For TiC (rock salt), which strain along [001] under uniaxial stress gives a volume per atom of 9.718 Å³, within 0.009 Å³? I find out by running GFN1-xTB calculations in tblite. I can only run the calculations at -2, -1, 0, +1 and +2 %, so the answer must be picked from these settings.

The first calculation is at 0 %. It gives 9.800 Å³.

With the value too high, I look at what we know: stretching a crystal usually gives it more volume. This points me to −1 %, and that run gives 9.755 Å³.

According to a linear estimate from the last two runs, about −1.8 % should hit the target. The nearest available choice is −2 %. It yields 9.715 Å³.

This meets the target of 9.718 Å³ within the tolerance, and the search stops.

Here are all of these runs in one table, in the order I carried them out.

| strain (%) | volume per atom (Å³) |
|---|---|
| 0 | 9.800 |
| −1 | 9.755 |
| −2 | 9.715 |